Runs with MACE-MPA-0 in MACE are used to find the biaxial strain in the (100) plane at which NbTe4 (P4/mcc) reaches a density of 6.95 g/cm³. A deviation of up to 0.01 g/cm³ is accepted. Calculations are available only at -1.5, -0.75, 0, +0.75 and +1.5 %.

The first run is at +1.5 %. It gives 6.65 g/cm³. A result that is too low calls for a change of setting. The change is chosen because stretching a crystal usually lowers its density. +0.75 % is taken next. It yields 6.73 g/cm³. By a straight line through the last two results, the target lies at about −1.31 %. Of the available settings, −1.5 % is nearest. It yields 6.95 g/cm³. The target of 6.95 g/cm³ is reached within the tolerance. The search ends after three runs.